The strain along [001] under uniaxial stress is varied until the transverse strain of Fe4Co2NiPt (Cmmm) lies within 0.10 % of -1.57 %. The transverse strain is obtained with PBEsol in VASP. Only the settings -3, -1.5, +1.5 and +3 % are available for calculation.

The search starts at +1.5 %, which gives -0.78 %.

The search has so far given a value that is too high. We used the fact that a crystal that is stretched in one direction usually shrinks across it to choose the next setting. That setting is +3 %. The result is -1.52 %.

This is within the tolerance. The search is complete.